**A search among iron-doped crystals that contain antimony for a given substitution energy**

The question here is which of 9 iron-doped crystals that contain antimony has a substitution energy of 0.26 eV, within 0.06 eV, where the substitution energy is calculated with PET-OMat-S in UPET one candidate at a time. The table below collects the distance to the site's neighbours for every candidate, taken from earlier calculations.

| candidate | crystal structure | defect | mean distance to neighbours (Å) |
|---|---|---|---|
| GaIn2SbP2 | P3m1 | Fe-doped, cell of 24 atoms | 2.402 |
| CoSbS | Pmn2_1 | Fe-doped, cell of 24 atoms | 2.393 |
| Sb | R-3m | Fe-doped, cell of 32 atoms | 2.807 |
| NiSbS | P2_13 | Fe-doped, cell of 24 atoms | 2.405 |
| Cu2Sb | P4/nmm | Fe-doped, cell of 24 atoms | 2.700 |
| AlGa2SbAs2 | P3m1 | Fe-doped, cell of 24 atoms | 2.506 |
| ZnHgSn2Sb4 | I-4 | Fe-doped, cell of 32 atoms | 2.588 |
| AlGa5Sb3As3 | R3 | Fe-doped, cell of 24 atoms | 2.519 |
| In6SbAs2P3 | P31m | Fe-doped, cell of 36 atoms | 2.431 |

Earlier results for iron-doped crystals that contain antimony show that those with a larger distance to the site's neighbours mostly have a higher substitution energy, and this guides which candidate to try next. For Fe-doped In6SbAs2P3, the first candidate, the calculation yields 1.37 eV. That is too high, so a crystal with a smaller distance to the site's neighbours is next: Fe-doped GaIn2SbP2, whose distance to the site's neighbours is 2.402 Å. It gives 1.21 eV. The target lies below this value. The next crystal should have a smaller distance to the site's neighbours, and Fe-doped CoSbS, at 2.393 Å, is chosen. Its result is 0.24 eV. This crystal therefore fulfils the search, which ends after three runs.